This section searches for the share of S replaced by Bi that brings the lattice parameter c of SnPb3S4 (P4/mmm) to 12.171 Å, to within 0.020 Å, using PBEsol calculations in VASP 6.6.1. Calculations can be run only at the settings 0, 6.25, 12.5 and 25 %, so the answer has to be taken from among these values.

The search starts at 12.5 %, with a result of 11.913 Å. This lies below the target. To see which way the value moves, a second run is made at 0 %, which gives 11.754 Å.

The result moved further from the target, so the next setting is 25 %, on the other side. It gives 12.167 Å. The result lies within the tolerance, and the search stops here.

The runs described so far are gathered below, listed in the order in which they were performed.

```
share replaced (%)   c (Å)
12.5                11.913
0                   11.754
25                  12.167
```